Screening sheets that contain indium for a specified ionisation energy

Task: search 8 sheets that contain indium for an ionisation energy of 4.87 eV within 0.05 eV, running PBE in SIESTA 5.4.2 for one candidate at a time.

Start from mean nearest-neighbour distance, known for each candidate from earlier calculations.

```
candidate,mean nearest-neighbour distance (Å)
GaIn3Te4,2.7772
InCl,2.8929
InClO,2.3224
TaInP2Br2,2.5642
NbInS4,2.5096
InI,3.2636
GaInSeS,2.5510
In2Se3,2.7575
```

Earlier results for sheets that contain indium show mean nearest-neighbour distance and ionisation energy mostly moving in opposite directions: a larger mean nearest-neighbour distance, a lower ionisation energy. The next candidate is chosen accordingly.

Calculating GaIn3Te4 first yields an ionisation energy of 5.29 eV.

Too high, so the next pick has a larger mean nearest-neighbour distance: InCl, 2.8929 Å, giving 5.05 eV.

To bring the value down, we choose a larger mean nearest-neighbour distance. InI has 3.2636 Å and gives 4.77 eV.

Solution. To reach 4.87 eV, the wanted crystal would need a mean nearest-neighbour distance between 2.8929 Å and 3.2636 Å, as follows from the results and the search rule. No untried candidate falls in this interval, and the search closes here. The closest value obtained was 4.77 eV, for InI.